Question: at which biaxial strain in the (100) plane does the minimum direct gap of SiGeSn2O8 (I-4) reach 1.48 eV, within 0.01 eV? Answered with PBEsol+D3 calculations in SIESTA. Structures were relaxed beforehand with PBEsol. Calculations can be done at -0.75, 0, +0.75 and +1.5 % only.

Initial setting 0 % gives 1.43 eV. Below target. To find the direction, a second run at +0.75 %: 1.34 eV. On a straight line through the last two runs, the target falls at about −0.42 %. The run at −0.75 %, closest to that, gives 1.47 eV. That is near enough to 1.48 eV, so the search ends after three runs.